We want the biaxial strain in the (0001) plane at which CrMoC2 (P6_3/mmc) has a density of 7.84 g/cm³, to within 0.02 g/cm³. To find it we run PET-OMat-S in UPET 0.3.1 at several settings. Only -3, -2, -1 and 0 % are available as settings for a run.

At 0 % the result is 7.61 g/cm³. Our last value was too low, and since stretching a crystal usually lowers its density, we know where to look next. The run at −2 % gives 7.83 g/cm³. This is close enough to the target of 7.84 g/cm³, and the search stops after two runs.